The aim is to find, among 11 films with (11-20) faces that contain carbon, a crystal whose density of states near the Fermi level is 0.453 states/eV per atom within 0.010 states/eV per atom. Each candidate is calculated in turn with PBE in the unnamed code. The table lists the mean nearest-neighbour distance for each candidate, taken from earlier calculations.

```
candidate          crystal structure                    film  mean nearest-neighbour distance (Å)
ZrHfCN(11-20)                    R3m                   9.8 Å                                 2.21
HfVWC3(11-20)                   P3m1                   4.7 Å                                 2.08
Ti3NbAl2C2(11-20)               P3m1                   7.7 Å                                 2.24
Ta3V2WC6(11-20)                    –   9 Å, W at the surface                                 2.11
HfTi3CN3(11-20)                  R3m                   4.6 Å                                 2.07
Si3Ge2SnC2(11-20)               P3m1                   5.5 Å                                 2.03
Si2Ge5C3(11-20)                  R3m                   3.5 Å                                 1.95
Zr2SnC(11-20)               P6_3/mmc                   5.1 Å                                 2.40
HfTa3V2C6(11-20)                   –  9 Å, Hf at the surface                                 2.13
Ti4Al2CN(11-20)                P-3m1                   7.6 Å                                 2.22
Si3SnC2(11-20)                  P3m1                   5.3 Å                                 1.95
```

Within films with (11-20) faces that contain carbon, mean nearest-neighbour distance and density of states near the Fermi level mostly rise together in earlier results, with a larger mean nearest-neighbour distance giving a higher density of states near the Fermi level. This guides which candidate comes next.

The first calculation, for HfVWC3(11-20), gives 0.552 states/eV per atom. Since the value is too high, Si2Ge5C3(11-20) follows, with its smaller mean nearest-neighbour distance of 1.95 Å. The result is 0.378 states/eV per atom. The last two results, joined by a straight line, suggest a mean nearest-neighbour distance of about 2.01 Å. Among the remaining crystals, Si3Ge2SnC2(11-20) at 2.03 Å is closest. It gives 0.456 states/eV per atom. It is therefore the crystal that was sought, and no further candidates need checking.